I searched for the biaxial strain in the (100) plane that gave WSeS (Cm) an effective hole mass of 0.66 mₑ within 0.01 mₑ, calculating each setting with LDA in SIESTA. Before these runs, the structures had already been relaxed with PBE+D3(BJ). The calculations could only be run at -1.6, -0.8, 0, +0.8 and +1.6 %.

At +0.8 %, the first result was 0.70 mₑ.

This was too high. With only one result I could not tell which way to move, so the second run was at +1.6 %, giving 0.65 mₑ.

Since that was close enough to 0.66 mₑ, no further runs were needed.

Between the runs, an interpolation put the exact value of 0.66 mₑ at around +1.440 %.